The task is to find, among 13 elemental crystals, a crystal whose longitudinal speed of sound is 4.482 km/s to within 0.600 km/s. I run Tersoff calculations in LAMMPS for one candidate after another.

The table shows the volume per atom of the candidates, taken from earlier calculations.

| candidate | structure | volume per atom (Å³) |
|---|---|---|
| Si | R-3 | 18.193 |
| Ge | Ia-3 | 20.981 |
| Ge | P4_32_12 | 21.782 |
| C | R-3 | 5.596 |
| C | diamond | 5.667 |
| Si | Ia-3 | 18.332 |
| Ge | P6_3/mmc | 22.627 |
| Ge | I4/mmm | 24.162 |
| Ge | diamond | 22.627 |
| C | P6_3/mmc | 5.667 |
| C | P4_32_12 | 5.748 |
| Si | Cmcm | 21.983 |
| Si | I4/mmm | 21.288 |

Among elemental crystals, a larger volume per atom mostly goes with a lower longitudinal speed of sound, as earlier results show. This tells me which candidate to try.

1. For C (P6_3/mmc), the first crystal I calculate, the result is 18.401 km/s.
2. That is too high, so I turn to a crystal with a larger volume per atom: Ge (I4/mmm), whose volume per atom is 24.162 Å³. It gives 4.997 km/s.

This candidate is the one I wanted, found after two runs.